## Targeting a prescribed volume per atom of CdCu2SnO4 (C2/m) via the biaxial strain in the (001) plane

Objective: the biaxial strain in the (001) plane at which CdCu2SnO4 (C2/m) has a volume per atom of 13.95 Å³, to within 0.03 Å³. Method: PBEsol as implemented in VASP 6.6.1. Calculations are available only at the following settings: -2, -1, 0, +1 and +2 %.

Starting at -2 %, the calculation returns 13.67 Å³. It is known that stretching a crystal usually gives it more volume. As the value so far is too low, the search moves to 0 %, which gives 13.93 Å³. As this is within tolerance of the target value, no further runs are needed.